Using WC in Quantum ESPRESSO, we calculate the band gap of 14 crystals that contain aluminium one at a time until one reaches 4.59 eV, within 0.20 eV. The crystal structures entering these calculations had been relaxed with r2SCAN in a prior step. The following table gives the mean atomic mass, already available for all candidates.

| candidate | structure | mean atomic mass (u) |
|---|---|---|
| SrAlGeH | P3m1 | 47 |
| Ti6AlSnC2 | Fm-3m | 46 |
| TiAlNi2 | Heusler | 48 |
| KAlC2O6 | R-3 | 19 |
| TaNbAl2O8 | P2 | 38 |
| RbAlC2O6 | R-3 | 23 |
| Sc5Al3N8 | P-6m2 | 26 |
| AlWMo2 | P2/m | 101 |
| AlN | wurtzite | 20 |
| La2ScAlO6 | P4/mmm | 45 |
| ScAl2InN4 | P4mm | 34 |
| LaScAl2O6 | P-3m1 | 33 |
| Sc3Al3Ga2P8 | Cmm2 | 38 |
| BaZrAl2O6 | I-42m | 38 |

Earlier results give a useful pointer here: among crystals that contain aluminium, those with a higher mean atomic mass tend, in most cases, to have a smaller band gap.

1. The search starts with AlN, whose band gap is found to be 4.12 eV.
2. This is too low, so a crystal with a lower mean atomic mass is chosen next: KAlC2O6, with a mean atomic mass of 19 u. It gives 4.68 eV.

This crystal is therefore the one being looked for, and the search stops.